Using PBEsol in VASP 6.6.1, I searched for the share of As replaced by P at which AlAs (zinc blende) has a Grüneisen parameter of 0.492, with a tolerance of 0.004. The calculations were limited to the settings 0, 25, 50, 75 and 100 %. Any answer therefore refers to one of these values rather than to a point in between.

A first run was made at 100 %, and the result is 0.450. The first run used the setting at one end of the available range, and the value it gave was too low. This meant that only the settings on one side of it were left to try, so the next run used 50 %, which gave 0.494. This lies close enough to the target of 0.492, and the search was therefore stopped after two runs.